Aim: find the biaxial strain in the (0001) plane at which Ag (hcp) has a Fermi velocity of 13.010 ×10⁵ m/s, within 0.020 ×10⁵ m/s, using LDA in VASP. Settings are limited to -3, -2, -1 and 0 %.

At -3 %, the first run gives 13.333 ×10⁵ m/s. Because the first run already sits at the end of the available range and its result is too high, the search continues on the one remaining side with -2 %, which yields 13.162 ×10⁵ m/s. The linear estimate from the last two runs is about -1.1 %, so the next run is at -1 %, the nearest setting: 13.016 ×10⁵ m/s. This meets the target of 13.010 ×10⁵ m/s within tolerance, and no further runs are needed.